My goal was to find, among 13 crystals that contain titanium, one whose linear thermal expansion coefficient at 300 K comes to 9.4 ×10⁻⁶/K within 0.3 ×10⁻⁶/K. I ran PET-OMAD-S calculations in UPET 0.3.1 for one candidate at a time. From earlier calculations, the shear modulus of each candidate is already known:

| candidate | shear modulus (GPa) |
|---|---|
| Ti2RuMo (P4/mmm) | 56.0 |
| TiNb2B6 (R-3m) | 206.9 |
| TiGaCu2 (Heusler) | 32.3 |
| TiAl3 (Cmmm) | 54.7 |
| Zr3TiC4 (Pm-3m) | 145.4 |
| Hf2TiC2N (P-3m1) | 177.4 |
| Ti2O3 (R-3c) | 53.2 |
| ZrTiN2 (P4/mmm) | 145.3 |
| TiAlAu2 (Heusler) | 27.9 |
| TiSi (Pnma) | 96.7 |
| TiO (NiAs type) | 175.9 |
| TiZnO3 (R-3) | 54.0 |
| TiTa2C3 (Immm) | 165.4 |

From what we already know about crystals that contain titanium, a smaller linear thermal expansion coefficient at 300 K usually comes with a higher shear modulus. That guided the next pick.

The first candidate was TiGaCu2. Its linear thermal expansion coefficient at 300 K is 16.4 ×10⁻⁶/K. Too high. Next I took TiO, whose shear modulus is higher (175.9 GPa), and got 9.6 ×10⁻⁶/K. That makes this the crystal I was after, matching 9.4 ×10⁻⁶/K closely enough.